**Which biaxial strain in the (11-20) plane gives Zr2TaNbN4 (P-6m2) the mean nearest-neighbour distance we want**

At what biaxial strain in the (11-20) plane does the mean nearest-neighbour distance of Zr2TaNbN4 (P-6m2) come to 2.242 Å (within 0.001 Å)? To find out, we ran PBE calculations in VASP 6.6.1. The available settings are -0.75, 0, +0.75 and +1.5 %, and no others can be run.

The first result, at 0 %, is 2.234 Å. We know that stretching a crystal usually moves its atoms apart. With the current value too low, that points toward +0.75 %, which comes out at 2.238 Å. The last two runs, joined by a straight line, point to about +1.50 %. So we take +1.5 %, the closest available setting, which gives 2.242 Å. With 2.242 Å at +1.5 %, we are within range of 2.242 Å. The search needed three runs.

Here are all the runs described above, in the order we did them:

| strain (%) | mean nearest-neighbour distance (Å) |
|---|---|
| 0 | 2.234 |
| 0.75 | 2.238 |
| 1.5 | 2.242 |